The task is to find the biaxial strain in the (10-10) plane that gives ZnS (P6_3mc) a band gap of 1.93 eV, to within 0.01 eV. The runs use PBEsol in Quantum ESPRESSO. Calculations are available only at the following settings: -0.8, 0, +0.8 and +1.6 %.

At +0.8 %, the result is 2.03 eV.

The result exceeds the target. A second run at +1.6 %, needed to find the direction, yields 1.94 eV.

With this value inside the tolerance, no further runs are needed.